The task is to find the share of N replaced by C at which the density of states near the Fermi level of Zr3HfN4 (Cmmm) reaches 0.280 states/eV per atom, within 0.008 states/eV per atom. We answer this with PBEsol calculations in VASP 6.6.1. The crystal structures had been relaxed with PBE before these calculations. The settings we are able to run are 0, 25, 50, 75 and 100 %, and no others.

At 50 %, our first calculation gives 0.255 states/eV per atom. Since the value is too low and one run gives no direction, we try 0 % next, which gives 0.330 states/eV per atom. Fitting a straight line to the last two points gives about 33 %. The closest setting we can use is 25 %, with a result of 0.280 states/eV per atom. That is close enough to 0.280 states/eV per atom, and the search ends after three runs.

To keep track of what was done, the runs are summarised here in the order they were made.

| share replaced (%) | DOS within 0.4 eV of the Fermi level (states/eV per atom) |
|---|---|
| 50 | 0.255 |
| 0 | 0.330 |
| 25 | 0.280 |